For Bi2Te3 (R-3m), the aim is to find the share of Te replaced by Se at which the lattice parameter a comes to 4.2359 Å within 0.0200 Å. Calculations with r2SCAN+D3(BJ), carried out in the unnamed plane-wave code, settle the matter. At our disposal are runs at the settings 0, 16.7, 50, 83.3 and 100 % and at no others, and it is within this set that the answer has to be found.

The search opens with a run at 16.7 %, which gives 4.3520 Å.

The value is above the target, and a single run leaves open which way to go. A further run is therefore made at 0 %, with the result 4.3920 Å.

A linear estimate from the last two results places the target at about 65 %, so the next run is made at 50 %, the closest setting available, and gives 4.2701 Å.

The change was in the right direction but fell short, and a run at 83.3 %, further along, gives 4.1861 Å.

With 50 % and 83.3 % adjacent among the available settings and their results lying on opposite sides of 4.2359 Å, no setting remains that could satisfy the tolerance. The nearest result, 4.2701 Å, comes from 50 %. A linear estimate between the two suggests that the target would be met at about 64 %.

All of these calculations are gathered in the table that follows, in the order in which they were performed.

| share replaced (%) | a (Å) |
|---|---|
| 16.7 | 4.3520 |
| 0 | 4.3920 |
| 50 | 4.2701 |
| 83.3 | 4.1861 |